There are 10 crystals of four elements. We need one with a longitudinal speed of sound of 4.673 km/s within 0.100 km/s. Each candidate is run separately with PBEsol in VASP. The table lists the mean nearest-neighbour distance for each candidate, from earlier calculations.

```
candidate,mean nearest-neighbour distance (Å)
Cd2GeSnO6 (R3),1.99
CsRbSnCl6 (F-43m),2.71
ZnSiAsP (I2_12_12_1),2.31
Al3GaSb3As (Amm2),2.57
In3CuP2Te2 (P-4m2),2.55
NaLaZr2O6 (P4/mmm),2.21
Mg2SiPbP4 (I-4),2.37
TiTaNbC3 (I4mm),2.16
AlIn2SbP2 (Imm2),2.53
Mg4AgPd3Sb4 (P-43m),2.72
```

The choice follows a trend seen in earlier results. For crystals of four elements, those with a larger mean nearest-neighbour distance mostly have a lower longitudinal speed of sound.

1. The first run is on Mg2SiPbP4. It gives 5.220 km/s.
2. Too high. Next is a crystal with a larger mean nearest-neighbour distance: AlIn2SbP2, at 2.53 Å. It gives 4.724 km/s.

This is the crystal that was looked for. The search ends after two runs.